This search concerns SiGe2Sn (P6_3mc): which biaxial strain in the (0001) plane brings its mean nearest-neighbour distance to 2.464 Å, within 0.002 Å? Each run is a calculation with PBEsol in GPAW. The runs are restricted to the settings -1.6, -0.8, 0, +0.8 and +1.6 %. Intermediate values cannot be computed.

The search begins at 0 %, with a result of 2.479 Å.

It is known that stretching a crystal usually moves its atoms apart. With the current value too high, this points to −1.6 % as the next setting, which gives 2.463 Å.

This value meets the tolerance, and no further runs are needed.

An interpolation between the runs places the exact target of 2.464 Å at about −1.500 %.